## The density of AlB2 (P6/mmm) as a function of share of Al replaced by Ta

The question here: at what share of Al replaced by Ta does the density of AlB2 (P6/mmm) reach 2.991 g/cm³, within 0.500 g/cm³? We answer it with PBEsol calculations in VASP 6.6.1. In this set of calculations, runs are possible at 0, 33.3, 66.7 and 100 % and nowhere in between.

A first run at 66.7 % comes out at 9.450 g/cm³. The value is too high, and one run alone does not show the direction, so we add a run at 100 %. Result: 12.390 g/cm³. The value moved away from the target, so the next run is at 0 %, in the opposite direction, giving 3.173 g/cm³. That is within the tolerance, so the search ends here after three runs.